### Finding the biaxial strain in the (100) plane that gives SnO2 (rutile) the basal-plane lattice thermal conductivity at 300 K we want

The question here is simple: which biaxial strain in the (100) plane gives SnO2 (rutile) a basal-plane lattice thermal conductivity at 300 K of 32.19 W/(m K), to within 0.03 W/(m K)? We answer it step by step with PBEsol calculations in VASP 6.6.1. You cannot pick any setting you like, though. A run can be carried out at -0.75, 0, +0.75 and +1.5 % only.

At 0 %, the first run comes out at 32.10 W/(m K). Too low, then. One run alone does not show the direction, so we also run at -0.75 %, which gives 32.18 W/(m K). This is near enough to 32.19 W/(m K), so we stop after two runs.